### Adjusting the biaxial strain in the (100) plane to set the in-plane stress of Ni2PdPtSi4 (Pm)

The question here is which biaxial strain in the (100) plane brings the in-plane stress of Ni2PdPtSi4 (Pm) to −3.88 GPa within 0.50 GPa, and we address it with PBE in VASP 6.6.1. Runs were possible at -2, -1, +1 and +2 % and at no other settings, which limits the question to these points.

At −1 %, the initial run gives −2.79 GPa.
The value so far was too high. Because more stretching needs more tensile stress, the next run used −2 %, which gave −5.17 GPa.
Neither −2 % nor −1 % meets the target within the tolerance, even though these neighbouring settings give results on either side of −3.88 GPa. The smaller deviation belongs to −1 %, which gives −2.79 GPa, while a straight line between the two results reaches the target near −1.5 %.